Among 8 crystals that contain cobalt, which one has a mean nearest-neighbour distance close to 2.2994 Å? We accept anything within 0.0090 Å. Each run is a PBEsol calculation in VASP.

For each candidate, the mean atomic mass is already known. Here it is:

| candidate | mean atomic mass (u) |
|---|---|
| CoNi2Pt (R-3m) | 92.85 |
| Co2NiPt (Cmmm) | 92.91 |
| Mg14CoCuO16 (P4/mmm) | 22.46 |
| GaCoCu2 (P4mm) | 63.94 |
| CoRu2 (CdI2 type) | 87.02 |
| MnGa2Co (P4/mmm) | 63.33 |
| AlCoNi6 (P4/mmm) | 54.76 |
| Al4CoRu (R-3m) | 44.66 |

We can lean on earlier results for crystals that contain cobalt. In those, the mean nearest-neighbour distance is mostly larger where the mean atomic mass is higher. So we pick candidates with that in mind. The first candidate is MnGa2Co. Its mean nearest-neighbour distance comes out at 2.4875 Å. That is too high. So we want a crystal whose mean atomic mass is lower. We take Mg14CoCuO16, with a mean atomic mass of 22.46 u. It gives 2.0835 Å. A linear estimate from the last two points says the mean atomic mass should be about 44.30 u. The closest remaining candidate is Al4CoRu, with 44.66 u. Its result is 2.4379 Å. Start with the rule that guided the search. Combined with our results, it says the mean atomic mass should lie between 22.46 u and 44.66 u. Then compare that with the candidates still untried. There is no overlap. The nearest we came was 2.4379 Å, for Al4CoRu. So we stop here without finding the crystal we wanted.